Objective: find the strain along [001] under uniaxial stress at which the maximum atomic spin moment of NbVO4 (I4_1md) reaches 1.22 μB within 0.01 μB. Each run is a PBEsol calculation in the unnamed code. Runs are available only at the following settings: -4.5, -3, -1.5 and 0 %.

First run: setting 0 %, result 1.29 μB. First run: boundary setting, value too high. Consequently only one direction is open. The next run, with −1.5 %, returns 1.27 μB.

Assuming a linear dependence between the last two runs gives −5.2 %. The closest setting available, −4.5 %, yields 1.11 μB. From a linear estimate the target lies at about −2.4 %. At −3 %, the nearest available setting, the value is 1.22 μB. The tolerance is met. No further runs are made.